Selecting a crystal from crystals of space group I4/m by its band gap

In this protocol the band gap of 11 crystals of space group I4/m is calculated one crystal after the other with vdW-DF-C09 in SIESTA 5.4.2 until one of them reaches 2.908 eV within 0.100 eV.

The following table lists the mean nearest-neighbour distance of each candidate, as known from earlier calculations.

```
candidate,mean nearest-neighbour distance (Å)
Ba2CaMoO6,2.14
Sr2TiSnO6,2.09
Ba2CaWO6,2.14
ScAu4,2.88
Sr2MgWSe6,2.65
Sr2MgWS6,2.51
In2Te5,2.89
Sr2MgWO6,2.07
Ga2Te5,2.74
ScAg4,2.89
Mg4Sc,3.08
```

Earlier results for crystals of space group I4/m show that those with a larger mean nearest-neighbour distance mostly have a smaller band gap, and this guides the choice of the next candidate.

The search starts with Sr2MgWS6, whose band gap is calculated to be 0.000 eV. The result is below the target, so we continue with Sr2TiSnO6, a candidate with a smaller mean nearest-neighbour distance (2.09 Å), and obtain 2.885 eV. That agrees with the target of 2.908 eV closely enough, so this is the crystal in question, and the search stops.